The aim is to find the share of P replaced by N at which InP (zinc blende) reaches a shear modulus of 41.32 GPa, to within 1.00 GPa. We use PBEsol calculations, run in VASP 6.6.1. Calculations are only available at the following settings: 0, 25, 50, 75 and 100 %.

At 25 %, the first run gives 32.58 GPa.

The result is too low, and with just one run the direction is unclear. We therefore try 75 %, which gives 41.72 GPa. That falls within the tolerance, which finishes the search after two runs.